Finding a target density among crystals of two elements

Goal: pick, from 11 crystals of two elements, a crystal with a density of 6.0 g/cm³ within 0.2 g/cm³. The density comes from PBEsol+D4 runs in VASP 6.6.1, one candidate at a time.

The following table gives the mean atomic mass of every candidate.

| candidate | structure | mean atomic mass (u) |
|---|---|---|
| CdS | rock salt | 72 |
| AlN | zinc blende | 20 |
| Mg3Te | I4/mmm | 50 |
| MgS | wurtzite | 28 |
| NaCl | CsCl type | 29 |
| CdS | wurtzite | 72 |
| ZnO | Cmmm | 41 |
| TiO | NiAs type | 32 |
| BN | R3m | 12 |
| MnS | zinc blende | 43 |
| SnO2 | P4_2/mnm | 50 |

Earlier results show a trend within crystals of two elements. A higher mean atomic mass mostly comes with a higher density, which points to the next candidate.

First, TiO yields 5.7 g/cm³.

That is too low, so the next candidate has a higher mean atomic mass: ZnO, at 41 u. It gives 6.0 g/cm³.

That result matches the target within the tolerance, and this crystal is the one the search looks for.